Sought: one of 9 crystals that contain nitrogen with an effective hole mass of 0.30 mₑ, within 0.04 mₑ. Candidates are calculated one at a time with optB88-vdW in CP2K 2026.2. The structures used here were relaxed with r2SCAN in advance.

Earlier calculations provide the band gap listed below for each candidate.

```
candidate   structure  band gap (eV)
NaCNO             R3m           4.44
Sc4InN5          I4/m           0.99
ScGaIn4N6          Cm           0.90
AlGaIn4N6          Cm           0.65
AlGa2N3          Immm           1.20
Si4GeSnN8          Pm           3.02
Sc5InN6          C2/m           0.60
Al2GaIn3N6       P3m1           0.32
AlGa4N5           R3m           2.05
```

Among crystals that contain nitrogen, those with a larger band gap have mostly had a larger effective hole mass in earlier results, and the search uses this. The search starts with Sc4InN5, which gives 0.45 mₑ. This is too high, so the next candidate has a smaller band gap: AlGaIn4N6, with 0.65 eV. It gives 0.26 mₑ. That is close enough to the target, and this crystal is the one looked for.